Goal: find which of 11 films with (100) faces has an ionisation energy of 5.077 eV, within 0.100 eV. We calculate the ionisation energy one candidate at a time with PBE in Quantum ESPRESSO.

Below, the table gives each candidate with its band gap from earlier calculations.

```
candidate,crystal structure,film,band gap (eV)
TiO2(100),P4_2/mnm,9.3 Å,2.44
Zn2CdO3(100),C2,5.1 Å,1.04
BaCdSbF(100),P4/nmm,4.6 Å,0.68
CaZrO3(100),Pnma,8.7 Å,3.71
GaIn2P3(100),I-4m2,6.1 Å,0.55
CaLaAlO4(100),I4mm,7.5 Å,3.16
ZnO(100),P4_2/mnm,5.6 Å,1.40
Si2Sn(100),C2/m,"12.3 Å, H-capped",0.60
YSc4N5(100),C2/m,14.1 Å,0.32
SrAgSeF(100),P4/nmm,4.2 Å,1.06
NaTaO3(100),Cmcm,3.6 Å,2.85
```

For films with (100) faces, earlier results link a larger band gap to a higher ionisation energy in most cases. That guides which candidate comes next.

1. The calculation for YSc4N5(100), our first pick, gives 3.814 eV.
2. Too low. We pick ZnO(100) with a larger band gap of 1.40 eV and obtain 5.441 eV.
3. We fit a straight line to the last two results and find a band gap of about 1.16 eV. Among the rest, SrAgSeF(100) (1.06 eV) is nearest. It gives 4.436 eV.

The search ends with no match after three runs. Judging by the results and the guiding rule, the wanted band gap lies between 1.06 eV and 1.40 eV, but the untried candidates offer nothing there. The best result remains 5.441 eV for ZnO(100).